So for MnH2O2 (single layer), we're looking for the biaxial strain in its plane where the maximum zone-centre phonon frequency without LO shift comes out at 3653.94 cm⁻¹, within 0.20 cm⁻¹. The runs are PW91, done in SIESTA. We can't pick any setting we like. We can run at -1, 0, +1 and +2 %, and only there.

Start with −1 %. It comes out at 3654.35 cm⁻¹. The first run used the extreme setting. Its value came out too high. That leaves one direction. We try +1 % and get 3650.29 cm⁻¹. We know it's between −1 % and +1 %. Try 0 %. That gives 3653.87 cm⁻¹. This one is within the tolerance. So we are finished. It took three runs. For exactly 3653.94 cm⁻¹, interpolation between the runs gives about −0.15 %.